Selection of a crystal by mean nearest-neighbour distance from crystals of three elements

Among 10 crystals of three elements, one with a mean nearest-neighbour distance of 2.798 Å, within 0.040 Å, was sought. Candidates were calculated one after another with MACE-MPA-0 in MACE. The candidates and their known mean atomic masses are listed below.

```
candidate  structure  mean atomic mass (u)
Al6P2C3         R-3m                  23.6
Zn4Bi2S       P4/mmm                 101.6
Al2CoPt      Heusler                  77.0
Mg3Cd2O5        Immm                  37.8
Pd3Pb2Se2       R-3m                 127.4
SnSiO4          Pmma                  35.1
Y2Si3O9     P6_3/mcm                  29.0
Co2NiSi2        P3m1                  46.5
HfV3O8          C2/m                  38.3
LiNbO3          C2/c                  29.6
```

The choice of candidates followed a trend seen in earlier results for crystals of three elements: where the mean atomic mass was higher, the mean nearest-neighbour distance was mostly larger as well.

1. The first calculation, for Al6P2C3, returned 2.095 Å.
2. Below target, so the search moved to a higher mean atomic mass: Zn4Bi2S (101.6 u) gave 2.779 Å.

With this result inside the tolerance, the crystal was identified and no further candidates were examined. The search used two runs.